The aim here is to find the biaxial strain in its plane at which BiSBr (single layer) attains a film height of 6.68 Å, to within 0.01 Å. The film height is computed with PET-OMat-S in UPET 0.3.1. No settings other than -1.5, -0.75, 0, +0.75 and +1.5 % were considered in the runs.

We begin at -1.5 %, where the calculation yields 6.74 Å. A value that is too high at the very end of the range leaves only one direction open. The search accordingly moves to 0 %, where the result is 6.61 Å. Fitting a straight line to the last two results gives an estimate of about -0.81 %. The nearest available choice is -0.75 %, where the calculation returns 6.68 Å. With the result now inside the tolerance, the search ends. It required three runs in all.